The question was which of 13 crystals of three elements had a minimum direct gap of 4.02 eV, within 0.20 eV. We calculated the minimum direct gap one candidate at a time, with HSE06@PBE in GPAW 26.7.0. The geometries came from an earlier relaxation with PBEsol. For every candidate the mean atomic mass was on hand from the start, listed in the table below.

```
candidate                  mean atomic mass (u)
KYF4 (R-3m)                                34.0
GaAl3N4 (Pm)                               25.8
GaAl3N4 (Cm)                               25.8
NaNbO3 (P4/mbm)                            32.8
LaSeF (P6_3/mmc)                           79.0
ZnCd3S4 (Cmmm)                             66.4
MgBe3O4 (Pm)                               14.4
Mg3AsP (Pmm2)                              35.8
InBN2 (R-3m)                               38.4
B2SbAs (R3m)                               54.6
LiSrH3 (cubic perovskite)                  19.5
Hf3Ge3N8 (P-6)                             61.8
Al5GaSb6 (P31m)                            77.9
```

We relied on a trend from earlier results for crystals of three elements: a higher mean atomic mass mostly came with a smaller minimum direct gap.

Our first calculation was for LaSeF and gave a minimum direct gap of 2.81 eV. It was too low, so we went for a crystal with a lower mean atomic mass. That was ZnCd3S4, at 66.4 u, and it came out at 1.13 eV. The result for ZnCd3S4 moved away from the target, against the rule of thumb, so mean atomic mass was not all that mattered. We went on with the search. With the result below the target, we chose InBN2, which had a lower mean atomic mass at 38.4 u, and got 1.65 eV. To bring the value up, the next pick had a lower mean atomic mass. It was LiSrH3, whose mean atomic mass was 19.5 u, and the result was 4.05 eV. That matched the target of 4.02 eV, and the search ended after four runs.